**Screening point defects in crystals that contain silicon for a target substitution energy**

Which of 12 point defects in crystals that contain silicon has a substitution energy of 0.87 eV, within 0.20 eV? The substitution energy is calculated for one candidate at a time with PBEsol in Quantum ESPRESSO. Earlier calculations give the following values of distance to the site's neighbours for the candidates.

| candidate | crystal structure | defect | mean distance to neighbours (Å) |
|---|---|---|---|
| WSiGe | P4/nmm | Ni-doped, cell of 24 atoms | 2.5952 |
| FeCo2Si | Heusler | Sb-doped, cell of 32 atoms | 2.5161 |
| Si3Ge3N8 | R3 | C-doped, cell of 28 atoms | 1.8648 |
| ZrSi3O8 | C2 | N-doped, cell of 24 atoms | 1.6980 |
| HfTiSi2C4 | P3m1 | In-doped, cell of 32 atoms | 2.2049 |
| BaAlSi | P-6m2 | Sr-doped, cell of 24 atoms | 3.4960 |
| RuSi | P2_13 | Ge-doped, cell of 32 atoms | 2.7262 |
| TiSi3O8 | Immm | N-doped, cell of 36 atoms | 1.8576 |
| CaLi2SiO4 | I-42m | Ge-doped, cell of 32 atoms | 1.7627 |
| SiB3 | Imma | N-doped, cell of 32 atoms | 1.8512 |
| SiSn7 | P-43m | Sb-doped, cell of 32 atoms | 2.8956 |
| Ba2SiTe4 | P2_1/m | Sr-doped, cell of 28 atoms | 3.4303 |

Guiding the choice is a trend seen in earlier results for point defects in crystals that contain silicon: a larger distance to the site's neighbours mostly goes with a lower substitution energy.

The first candidate is N-doped TiSi3O8, with a substitution energy of 4.83 eV. This is too high, so a crystal with a larger distance to the site's neighbours comes next: Sr-doped Ba2SiTe4, whose distance to the site's neighbours is 3.4303 Å. It gives 0.45 eV. The next candidate, Sb-doped SiSn7, has a smaller distance to the site's neighbours (2.8956 Å), as the last result was too low. It gives -0.14 eV. The result for Sb-doped SiSn7 moved away from the target, against the rule of thumb, so the distance to the site's neighbours is not all that counts. The search continues. With the value below the target, Sb-doped FeCo2Si is tried next for its smaller distance to the site's neighbours of 2.5161 Å. The result is 2.35 eV. From a linear estimate through the last two results, the target lies near a distance to the site's neighbours of 2.7417 Å. The closest remaining candidate is Ge-doped RuSi, at 2.7262 Å, which gives 0.87 eV. Since the result falls within the tolerance of the target, this crystal is the answer and the search ends.